## Finding a suitable density among crystals of space group Fm-3m

Which of 11 crystals of space group Fm-3m has a density of 4.113 g/cm³, to within 0.200 g/cm³? We calculate the density for one candidate at a time, using PBEsol in the unnamed code. The table below lists the mean atomic mass of each candidate, which is already known.

```
candidate,mean atomic mass (u)
Rb2LiTlF6,50
MoTe2,117
Rb2InAgCl6,61
Rb2LiAsF6,37
Ta3Si,143
Be2C,10
Sr2GaSbO6,46
FeNi3,58
CoSi2,38
Cs2NaInH6,41
Cs2YAgCl6,68
```

In earlier results for crystals of space group Fm-3m, the mean atomic mass and the density mostly rise together, with a higher mean atomic mass going with a higher density. This tells us which candidate to pick.

1. We start with CoSi2, whose density comes out as 5.101 g/cm³.
2. Too high. Following the rule of thumb, we move to a lower mean atomic mass and try Rb2LiAsF6 (37 u), which gives 4.175 g/cm³.

That is close enough to the target of 4.113 g/cm³, so the search ends with this crystal.